Target: an electron affinity of 4.060 eV, within 0.020 eV. Candidates: 8 films with (100) faces. Each is calculated in turn with PBE0, using the unnamed code. Structures had been relaxed with r2SCAN before these calculations.

The band gap of each candidate is known from earlier calculations and listed below.

```
candidate       crystal structure    film  band gap (eV)
GaAlN2(100)                 P-4m2  11.0 Å            4.0
MgCdHg3S5(100)               Imm2   8.3 Å            2.7
Sr2GaSbO6(100)               I4/m  11.0 Å            3.3
ZrSO(100)                  P4/nmm  10.7 Å            3.1
FeAs2(100)                   Pnnm   7.9 Å            0.4
SrBiClO2(100)                Cmcm  11.4 Å            3.6
Ga2In3As5(100)               Imm2   6.3 Å            1.6
In3AsP2(100)                 Imm2   6.3 Å            1.9
```

In earlier results for films with (100) faces, band gaps and electron affinities mostly move in opposite directions. A larger band gap thus suggests a smaller electron affinity.

For GaAlN2(100), the first candidate, the electron affinity is 2.704 eV.

The value falls short of the target, so the choice moves to a smaller band gap. Ga2In3As5(100) (1.6 eV) gives 4.064 eV.

That is the crystal we were looking for, found after two runs.